Let us find the biaxial strain in the (100) plane at which BaZrS3 (Pnma) reaches a volume per atom of 24.17 Å³, to within 0.03 Å³. We try settings one at a time, calculating each with VASP at the PBEsol level. For this exercise, a calculation can be done at 0, +1, +2 and +3 %, but not in between or beyond these values.

Our first try is at 0 %, and it comes out at 23.53 Å³. With the result too low, we use a piece of physics: stretching a crystal usually gives it more volume. That puts the next setting at +1 %, and the calculation gives 23.71 Å³. From the last two results, a straight line suggests about +3.6 %. So we try +3 %, the nearest available setting. The result is 24.16 Å³. The result falls within the tolerance, so the search is finished after three runs.

All of the runs so far are collected in the following table, listed in the order they were made.

\begin{tabular}{lr}
\hline
strain (\%) & volume per atom (Å³) \\
\hline
0 & 23.53 \\
1 & 23.71 \\
3 & 24.16 \\
\hline
\end{tabular}